For SrHfBi2Sb2 (Aem2), the biaxial strain in the (100) plane giving a density of 8.739 g/cm³ within 0.030 g/cm³ is sought through PBEsol calculations in VASP 6.6.1. We considered exclusively the values -1.5, 0, +1.5 and +3 %.

We start at 0 % and obtain 8.787 g/cm³. Physical reasoning sets the next step: stretching a crystal usually lowers its density. As the value is too high, the search continues at +3 % and obtains 8.525 g/cm³.

The target lies between the results at 0 % and +3 %, so +1.5 % is tried next. It gives 8.650 g/cm³. No setting meets the tolerance. The target of 8.739 g/cm³ lies between the results for the neighbouring settings 0 % and +1.5 %, yet neither is close enough. The closest is 0 %, with 8.787 g/cm³. A straight line between the two results reaches the target at about +0.5 %.